The question is which thickness of a film with (10-10) faces brings the mean nearest-neighbour distance of AlN (wurtzite) to 1.8815 Å, within 0.0008 Å. Each run uses MEAM in LAMMPS. Runs can be made at 5.4, 10.7, 16.1 and 21.4 Å and at no other settings.

At 16.1 Å, the result is 1.8854 Å.
That is too high, and one run does not show which way to go. A second run at 21.4 Å gives 1.8872 Å.
The change moved the result away from the target. At 10.7 Å, on the opposite side, it is 1.8818 Å.
That is close enough to 1.8815 Å, within tolerance, so no further run is made.